Search over biaxial strain in the (110) plane for a target minimum direct gap of HfSi2GeO8 (I-4m2)

Task: find the biaxial strain in the (110) plane at which HfSi2GeO8 (I-4m2) has a minimum direct gap of 1.358 eV (tolerance 0.020 eV). Calculations are run with PBE in CP2K 2026.2. The crystal structures had been relaxed beforehand with PBEsol. The available settings are limited to -1, 0, +1 and +2 %.

Run 1, at 0 %: 1.479 eV. Result too high. A second setting, -1 %, is tested to fix the direction. It gives 1.597 eV. The linear estimate is about +1.0 %. Nearest setting: +1 %. Result: 1.352 eV. The value is within the tolerance, and the search was stopped here, after three runs.